## Data on CsKSnCl6 (F-43m): thickness of a film with (110) faces and the resulting mean nearest-neighbour distance

The mean nearest-neighbour distance of CsKSnCl6 (F-43m) is to be brought to 2.699 Å, within 0.001 Å, by adjusting the thickness of a film with (110) faces. Each setting is calculated with PBE using GPAW. Calculations are available only at the following settings: 3.7, 7.4, 11.1 and 14.9 Å.

The first setting tried is 7.4 Å, and the value there is 2.681 Å. That falls short of the target, but one point alone does not indicate which way to go. A second run at 14.9 Å gives 2.699 Å. This value is acceptable, being within the tolerance, and the search concludes with two runs in all.